### LaAlO3 (cubic perovskite): strain along [110] under uniaxial stress required for a given mean nearest-neighbour distance

The strain along [110] under uniaxial stress is sought at which LaAlO3 (cubic perovskite) has a mean nearest-neighbour distance of 2.0256 Å (tolerance 0.0020 Å). Runs are done with PET-OMAD-S in UPET. No settings other than -3, -1.5, 0, +1.5 and +3 % can be run.

The first run, at −1.5 %, gives 2.0398 Å.

Status: the value is too high. It is known that stretching a crystal usually moves its atoms apart. Setting −3 % lies on the side this indicates, and its result is 2.0264 Å.

This is within tolerance of the target, and the search ends.